We look among 8 tantalum-doped crystals that contain sulfur for a change in volume per atom of 0.194 % within 0.020 %, calculating one candidate after another with rev-vdW-DF2 in Quantum ESPRESSO.

Known distances to the site's neighbours of the candidates, from earlier calculations:

```
candidate	crystal structure	defect	mean distance to neighbours (Å)
NbSnSe2S2	P3m1	Ta-doped, cell of 24 atoms	2.565
PtWTeS3	P3m1	Ta-doped, cell of 24 atoms	2.625
Mo2Te2SeS	P3m1	Ta-doped, cell of 24 atoms	2.618
HfWTe3S	P3m1	Ta-doped, cell of 24 atoms	2.514
Mo4Te3Se4S	P3m1	Ta-doped, cell of 36 atoms	2.673
WMoSeS3	P3m1	Ta-doped, cell of 24 atoms	2.450
WMoSe2S2	P3m1	Ta-doped, cell of 24 atoms	2.506
WMo3Te4S4	Pm	Ta-doped, cell of 24 atoms	2.610
```

Earlier results for tantalum-doped crystals that contain sulfur show that those with a larger distance to the site's neighbours mostly have a larger change in volume per atom. This guides the choice.

Start with Ta-doped WMoSe2S2: 0.468 %.

Too high. Next is Ta-doped WMoSeS3, whose distance to the site's neighbours is smaller (2.450 Å). Result: 0.200 %.

This matches 0.194 % within the tolerance, so this crystal is the one looked for.